## Locating the biaxial strain in the (110) plane that gives GaAlP2 (P-4m2) a chosen band gap

Target: a band gap of 1.185 eV for GaAlP2 (P-4m2), within 0.020 eV. The setting varied is biaxial strain in the (110) plane, and each run uses PBEsol in VASP. Only the following settings can be calculated: 0, +1.2, +2.4 and +3.6 %.

The search starts at 0 %, which gives 1.460 eV. The search began at one end of the range, where the value came out too high. Moving to the only side left, +2.4 % gives 1.178 eV.

This is within the tolerance, so the search ends. An exact value of 1.185 eV would lie at roughly +2.34 %, interpolated between runs.